We search 11 crystals of space group I-4m2 for one with a formation energy of −0.28 eV/atom, within 0.04 eV/atom, computing candidates one by one with PBEsol in VASP 6.6.1.

Earlier calculations give the volume per atom of each candidate, listed below.

| candidate | volume per atom (Å³) |
|---|---|
| YTaSiGeO8 | 11.439 |
| LaCoNiGe2 | 16.800 |
| AlSb2AsP2 | 25.694 |
| AlGa2Sb2As | 21.360 |
| Zn4CdTe5 | 29.129 |
| Al4GaSb2As3 | 25.221 |
| Al2Ga2InP5 | 21.238 |
| VCoB2 | 8.236 |
| CdPb4Se5 | 36.519 |
| Mg4SbNCl2 | 19.404 |
| Si2Ge3Sn | 23.448 |

Among crystals of space group I-4m2, a larger volume per atom has mostly gone with a higher formation energy in earlier results, and the search uses this as a guide. A first run on Mg4SbNCl2 yields −0.86 eV/atom. Since the result falls short, the next pick has a larger volume per atom: Al4GaSb2As3 at 25.221 Å³, yielding −0.28 eV/atom. With this result, the crystal that was looked for is found after two runs.